# Finding the share of S replaced by Se that gives ZnS (zinc blende) a chosen lattice parameter a

In this part I wanted to find out at which share of S replaced by Se the lattice parameter a of ZnS (zinc blende) reaches 5.41 Å, within 0.01 Å. To answer this I ran calculations with Stillinger-Weber in LAMMPS 22 Jul 2025. I could only run the calculations at 0, 25, 50 and 100 %.

I began with a run at 100 %, which gave 5.67 Å. I began with the extreme setting, but the value it gave was too high. All remaining settings lay on one side of it. With 50 % I obtained 5.56 Å. To go further in the same direction, I ran 0 % next and obtained 5.41 Å. That is close enough to the target of 5.41 Å, and the search ended after three runs.